### The volume per atom of Ti2RuMo2 (I4/mmm) as a function of the strain along [100] under uniaxial stress

Using VASP with PBEsol, runs at several settings were made to find the strain along [100] under uniaxial stress at which the volume per atom of Ti2RuMo2 (I4/mmm) is 14.86 Å³, within 0.02 Å³. Only the settings -2.4, -1.2, 0, +1.2 and +2.4 % were available for the runs.

The first run, at 0 %, gives 14.82 Å³. It is known that stretching a crystal usually gives it more volume. As the current value was too low, this pointed towards +2.4 %, and that run returned 15.02 Å³.

The target lies between the results at 0 % and +2.4 %, so the next run was made at +1.2 %, between the two, and it gives 14.92 Å³. Neither 0 % nor +1.2 % meets the tolerance, although the target of 14.86 Å³ lies between their results and the two settings are neighbours. The closest result is 14.82 Å³, from 0 %. Drawing a straight line between both results gives about +0.5 % for the target.